# Selection of a crystal with a chosen shear modulus from crystals that contain tin

The search concerns 10 crystals that contain tin. The aim is to find one with a shear modulus of 23 GPa ± 1 GPa, calculating the candidates one at a time with MACE-MPA-0+D3(BJ) in MACE. For each candidate, the mean nearest-neighbour distance is already available from previous calculations.

| candidate | structure | mean nearest-neighbour distance (Å) |
|---|---|---|
| ZrGe2SnO6 | R3m | 2.019 |
| TiSn2SeS5 | P3m1 | 2.537 |
| SnSe2 | CdI2 type | 2.722 |
| GeSn2Se6 | P-31m | 2.626 |
| SnSiO4 | I4_1md | 1.814 |
| Sn3N4 | P6_3/m | 2.036 |
| Sn5Se2S8 | P3m1 | 2.595 |
| Sn2SeS3 | R-3m | 2.596 |
| Zn2Sn2As3P | C2 | 2.445 |
| CaCdSn2O6 | R3 | 2.107 |

Among crystals that contain tin, a larger mean nearest-neighbour distance has mostly gone with a lower shear modulus in earlier results. The choice of candidates follows this.

The calculation for Zn2Sn2As3P, the first candidate, yields 27 GPa.

A value above the target calls for a larger mean nearest-neighbour distance. The choice is TiSn2SeS5, whose mean nearest-neighbour distance is 2.537 Å, and its result is 23 GPa.

This crystal fulfils the condition. The search ends after two runs.